Finding a crystal with a chosen band gap among crystals of space group I-42m

Among 13 crystals of space group I-42m, we want one whose band gap comes to 1.4 eV, within 0.1 eV. The calculations use AM05 in VASP 6.6.1, one candidate at a time. Before we start, the table shows the known mean atomic mass of every candidate.

```
candidate   mean atomic mass (u)
Mg2AlCuSe4                    57
LaLuAl2O6                     46
CaTi2PbO6                     44
Cu3SbS4                       55
In2HgTe4                     134
ZnCu2SiTe4                    91
Zn2GaCuTe4                    97
CdCu2GeSe4                    79
Zn2GaCuS4                     49
CaZr2PbO6                     53
Cu2HgSnS4                     72
Zn2AlCuS4                     44
BaSrZr2O6                     50
```

Earlier results tell us something useful about crystals of space group I-42m: when the mean atomic mass is higher, the band gap is mostly smaller. This guides which candidate we pick.

First we calculate CdCu2GeSe4 and get a band gap of 0.0 eV.

Too low. So we look for a lower mean atomic mass and choose CaZr2PbO6, at 53 u. Its result is 3.3 eV.

The linear estimate from the last two results is a mean atomic mass of about 68 u. Among those left, Cu2HgSnS4 is nearest at 72 u, and its result is 0.0 eV.

A straight line through the last two results puts the target at a mean atomic mass of about 64 u. Of the crystals left, Mg2AlCuSe4 comes nearest, with 57 u, and it gives 1.4 eV.

We have found our crystal, so the search is finished.